Here we search for one setting. What pressure brings the density of SrLi4TeC (R3m) to 3.6 g/cm³? We accept any result within 0.1 g/cm³. The runs use UPET 0.3.1 with PET-OMat-S. The answer must come from the settings we can actually run. Those are 0, 3, 6 and 9 GPa, and only those.

We begin with a run at 9 GPa. It returns 4.0 g/cm³. We are too high at the moment. Recall that pressure raises the density. This points us to 3 GPa, which gives 3.6 g/cm³. That meets the tolerance. No further runs are needed.